### Looking through crystals of four elements for the right shear modulus

Which of these 10 crystals of four elements has a shear modulus of 34 GPa, within 3 GPa? I calculated the shear modulus one candidate at a time with MACE-MPA-0+D3(BJ) in MACE 0.3.16. From earlier calculations, the volume per atom of each candidate is already known:

```
candidate   structure  volume per atom (Å³)
HfSi2SnO8       I-4m2                10.821
ZnSnAsP            Cc                23.847
Si3GeN4O2          P1                12.352
InBi4SbTe9         Cm                32.895
ScIn2Cu3O6       C2/m                13.704
Zn3BeCd4S8         Pm                21.385
ScAlAg2O4       P-6m2                12.530
Si2GeSnO8        Cmm2                 9.363
Al6Sb2As3P         Cm                23.929
Hf3Ge3N4O6       Amm2                12.566
```

Earlier results for crystals of four elements show that those with a larger volume per atom mostly have a lower shear modulus. That guides which candidate to try. Zn3BeCd4S8 goes first and comes out at 22 GPa. The result is below the target, so the next candidate should have a smaller volume per atom. ScIn2Cu3O6 has 13.704 Å³ and comes out at 33 GPa. That is the one. Finished after two runs.